At which pressure does K2TaNbO6 (Fm-3m) have a band gap of 2.23 eV, within 0.01 eV? To find out, we run r2SCAN calculations in VASP at several settings. Calculations are available only at 0, 2.5, 5 and 7.5 GPa, so the answer has to be chosen from among these settings.

The search opens with a run at 0 GPa, which gives 2.15 eV. We started at one end of the available settings, and the value there is too low. Only the settings on the opposite side can help, so the next run uses 5 GPa and yields 2.21 eV. A linear estimate based on the last two runs gives about 6.7 GPa. The nearest possible setting, 7.5 GPa, yields 2.24 eV. With this result inside the tolerance, the search is finished.